Setting the lattice parameter b of RuWO5 (Amm2) by share of O replaced by F

At what share of O replaced by F does the lattice parameter b of RuWO5 (Amm2) come to 3.923 Å, to within 0.003 Å? I looked for it with PBEsol, run in Quantum ESPRESSO 7.5. Any run would have to use one of 0, 5, 10 and 20 %.

Starting at 20 %, I got 4.041 Å. My first run sat at the very end of the available settings. Its value came out too high. So the search can only move in one direction. I ran 5 % next. The result is 3.921 Å. That is within the tolerance, so the search stops here. For exactly 3.923 Å, interpolation between the runs gives about 5.25 %.